Which of 10 crystals that contain niobium reaches a band gap of 1.4 eV, to within 0.1 eV? Candidates are calculated in turn with LDA in Quantum ESPRESSO. Before these calculations, the geometries were relaxed with PBEsol. Known values of mean atomic mass for the candidates are as follows.

| candidate | structure | mean atomic mass (u) |
|---|---|---|
| HfTi2NbO8 | C2/m | 41.26 |
| NbWSi3C5 | P3m1 | 42.11 |
| TaNbAsP | Imm2 | 94.94 |
| KNaTaNbO6 | Pmmm | 43.19 |
| TaNbCN | Pmm2 | 74.97 |
| NbNO | C2/m | 40.97 |
| Nb2O5 | Pmm2 | 37.97 |
| Ba2ScNbO6 | P4/mmm | 50.85 |
| Ba3NbAlO7 | I4mm | 53.66 |
| YNbO4 | P-4m2 | 40.97 |

Among crystals that contain niobium, a higher mean atomic mass mostly goes with a smaller band gap, according to earlier results. The search uses this trend to pick the next candidate.

The first candidate is HfTi2NbO8, with a band gap of 0.0 eV.

The next candidate, Nb2O5, has a lower mean atomic mass of 37.97 u, chosen because the last result was too low. Its result is 1.4 eV.

The search therefore ends here, with this crystal as the one sought.